For ZrP (rock salt), the task is to locate the pressure that gives a maximum zone-centre phonon frequency without LO shift of 320.8 cm⁻¹, with a tolerance of 2.0 cm⁻¹. The runs are done with optB88-vdW in CP2K. We cannot choose the setting freely, because runs are possible only at 0, 2.5, 5 and 7.5 GPa.

A first calculation at 0 GPa yields 310.5 cm⁻¹. Since the first run, made at the end of the range, gave a value that was too low, every setting that could raise it lies on the same side. We take 5 GPa next and find 332.3 cm⁻¹. The linear estimate from the last two runs is about 2.4 GPa. The nearest available setting is 2.5 GPa, and there the value is 321.7 cm⁻¹. Since this lies within the tolerance, no further runs are needed. In total the search took three runs.

For reference, the runs described in this section are gathered below, listed in the order in which they were performed.

```
pressure (GPa)  max. phonon at Γ, no LO shift (cm⁻¹)
0                                              310.5
5                                              332.3
2.5                                            321.7
```